## A worked search: mean nearest-neighbour distance across crystals that contain hydrogen

Which crystal should we pick? The candidates are 11 crystals that contain hydrogen. The goal is a mean nearest-neighbour distance of 1.9397 Å, within 0.0300 Å. We compute the mean nearest-neighbour distance of each candidate separately, with PET-OMat-S in UPET. The table below lists the mean atomic mass of each candidate. These values are already known.

```
candidate     structure  mean atomic mass (u)
NaLiMg2Pd2H6      P-3m1                  24.8
SrGa2H2           P-3m1                  45.8
AlGaH6             Imma                  12.8
ScTaH2             Pmmm                  57.0
AlH3              Fd-3m                   7.5
BaScSiH           P-6m2                  52.8
SrCaLi2H6        P4/mmm                  14.8
AsTe3H              R-3                  91.7
BaTiH2Se2          Pmm2                  57.5
La2H2C            I-4m2                  58.4
CoH2SeO5           C2/c                  24.4
```

We can use a trend seen in crystals that contain hydrogen. Those with a higher mean atomic mass mostly have a larger mean nearest-neighbour distance.

First up: AsTe3H. We get a mean nearest-neighbour distance of 2.3934 Å.

Too high, so the next pick has a lower mean atomic mass. That is ScTaH2, at 57.0 u, and it comes out at 1.9388 Å.

So this is the crystal that matches the target of 1.9397 Å. The search ends.